The question here is at which biaxial strain in the (0001) plane the in-plane stress of ScAlO3 (R32) reaches -4.709 GPa, within 0.900 GPa. We answer it with PET-OMAD-S+D3(BJ) calculations in UPET. We were able to run the calculations at -2, -1, +1 and +2 %, and at no other settings.

The first run, at -2 %, gives -9.036 GPa. Because more stretching needs more tensile stress, a result that is too low tells us which side of the range to try next. We therefore choose +1 % and obtain 4.229 GPa. Based on a linear estimate through the last two runs, the target should lie at about -1.0 %. At -1 %, the nearest available setting, the result is -4.337 GPa. Since this matches the target of -4.709 GPa within the tolerance, no further runs are needed.